Locating a given minimum direct gap among crystals of space group Amm2

To identify which of 12 crystals of space group Amm2 had a minimum direct gap of 2.4 eV within 0.1 eV, the candidates were calculated individually with r2SCAN in VASP. Values of the volume per atom for each candidate were available from earlier calculations and are listed in the following table.

```
candidate      volume per atom (Å³)
ZrPN3                        14.522
Sc2Al3InN6                   10.217
In4AsP3                      26.402
Ta3VO10                      16.302
NbPb2BiO6                    16.989
CaTiO3                       11.601
RbScHf2O6                    13.808
In4As3P                      27.783
ZrSiGe2O6                    12.740
Rb6SbPTe8                    43.169
KYZr2O6                      14.132
Na3Ta2NbB2O12                12.648
```

The choice of candidates was guided by earlier results for crystals of space group Amm2, in which the minimum direct gap was mostly smaller where the volume per atom was larger. The first calculation, for ZrSiGe2O6, yielded 3.5 eV. Being too high, the result led to the choice of NbPb2BiO6, a crystal with a larger volume per atom of 16.989 Å³, which yielded 2.2 eV. A linear estimate based on the last two results gave a volume per atom of about 16.335 Å³. The candidate Ta3VO10, with 16.302 Å³, was closest and resulted in 2.4 eV. The crystal was therefore the one sought, and the search concluded.